At which strain along [010] under uniaxial stress does the transverse strain of Al5Ga2InSb2As6 (Pm) come to 0.22 %, within 0.05 %? This was answered with PBEsol calculations in VASP. Runs were possible only at -2, -1, +1 and +2 %.

At +2 %, the first run gave −0.51 %. The value so far was too low. Since a crystal that is stretched in one direction usually shrinks across it, the next run used +1 %, which gave −0.26 %.

A straight line through the last two runs reached the target at about −0.9 %. The nearest available setting, −1 %, gave 0.25 %. This was within the tolerance, and the search for 0.22 % ended after three runs.

The table below records every run from this study in the order it was carried out.

```
strain (%),transverse strain (%)
2,-0.51
1,-0.26
-1,0.25
```